We sought, among 11 films with (110) faces, a crystal with an electron affinity of 3.240 eV to within 0.080 eV. Candidates were calculated one after another with PBE using GPAW 26.7.0. All structures used here were relaxed beforehand with r2SCAN. The band gap of each candidate, known from earlier calculations, is listed in the following table.

```json
[
  {"candidate": "PbSe(110)", "crystal structure": "rock salt", "film": "8.8 Å", "band gap (eV)": 1.101},
  {"candidate": "GaN(110)", "crystal structure": "zinc blende", "film": "6.4 Å", "band gap (eV)": 1.692},
  {"candidate": "AlN(110)", "crystal structure": "zinc blende", "film": "15.5 Å", "band gap (eV)": 2.829},
  {"candidate": "Al2SbAs(110)", "crystal structure": "–", "film": "9 Å, As at the surface", "band gap (eV)": 0.922},
  {"candidate": "Cd2Sn3O8(110)", "crystal structure": "C2/m", "film": "10.9 Å", "band gap (eV)": 0.999},
  {"candidate": "InAs(110)", "crystal structure": "zinc blende", "film": "12.9 Å", "band gap (eV)": 0.629},
  {"candidate": "ZnSiP2(110)", "crystal structure": "I-42d", "film": "7.6 Å", "band gap (eV)": 0.963},
  {"candidate": "Ag4WO4(110)", "crystal structure": "I4/mmm", "film": "9.9 Å", "band gap (eV)": 0.985},
  {"candidate": "NaNO2(110)", "crystal structure": "Imm2", "film": "15.2 Å", "band gap (eV)": 2.406},
  {"candidate": "SnSeS(110)", "crystal structure": "Imma", "film": "10.6 Å", "band gap (eV)": 0.621},
  {"candidate": "CdO(110)", "crystal structure": "zinc blende", "film": "9.0 Å", "band gap (eV)": 0.521}
]
```

Among films with (110) faces, a larger band gap has mostly been found together with a smaller electron affinity in earlier results, and the selection of candidates was guided accordingly.

We began with AlN(110), for which the electron affinity is 2.777 eV.

As the result falls short of the target, we turned to a crystal with a smaller band gap, namely GaN(110) (1.692 eV), which yields 4.060 eV.

Linear estimation from the two most recent results points to a band gap of about 2.419 eV. Among the remaining crystals, NaNO2(110), with 2.406 eV, is closest and gave 3.234 eV.

With the tolerance met, this crystal is identified as the one sought.